The search varies the share of Ga replaced by In until the lattice parameter a of GaSb (zinc blende) matches 6.412 Å within 0.020 Å, using PBEsol in VASP 6.6.1. Only the settings 0, 25, 50, 75 and 100 % are available for this search.

Starting at 0 %, the calculation gives 6.113 Å. The first result, from a setting at the end of the range, lies below the target. The remaining settings all lie on one side, and the search picks 50 % from them. This run returns 6.321 Å. The last two runs, joined by a straight line, point to about 72 %. The search takes 75 %, the nearest available, and obtains 6.421 Å. With this result inside the tolerance, the search concludes after three runs.